## Selection of crystals of space group Pc by maximum zone-centre phonon frequency without LO shift

Among 10 crystals of space group Pc, one with a maximum zone-centre phonon frequency without LO shift of 353.78 cm⁻¹, within 20.00 cm⁻¹, was sought. Each candidate was calculated in turn with PET-MAD-S 1.6 in UPET. The mean atomic mass of every candidate was already known and is listed below.

```
candidate,mean atomic mass (u)
WPbO5,67.29
Mg2GeSnN4,37.00
HfWO4,71.05
HfWO5,63.19
WSnO5,54.65
Ta2PN2Cl,76.06
TaNbAsP,94.94
TaNbAs2,105.92
TaNbN2,75.47
Ru2SnSeS2,77.32
```

Among crystals of space group Pc, a higher mean atomic mass mostly went with a lower maximum zone-centre phonon frequency without LO shift in earlier results, and the search made use of this. The first calculation, for Mg2GeSnN4, gave a maximum zone-centre phonon frequency without LO shift of 726.44 cm⁻¹. To bring the value down, a higher mean atomic mass was needed. WPbO5, with a mean atomic mass of 67.29 u, came next and gave 838.47 cm⁻¹. For WPbO5, the value moved the wrong way despite the rule of thumb, which showed that the mean atomic mass was not the only factor. The search was continued. Being too high, this pointed to a crystal with a higher mean atomic mass. The choice was TaNbAs2, with 105.92 u, and it gave 277.88 cm⁻¹. From the last two results, a straight line pointed to a mean atomic mass of about 100.69 u. The remaining crystal closest to this was TaNbAsP, with 94.94 u. Its result was 355.80 cm⁻¹. With this, the crystal matching 353.78 cm⁻¹ had been found, after four runs.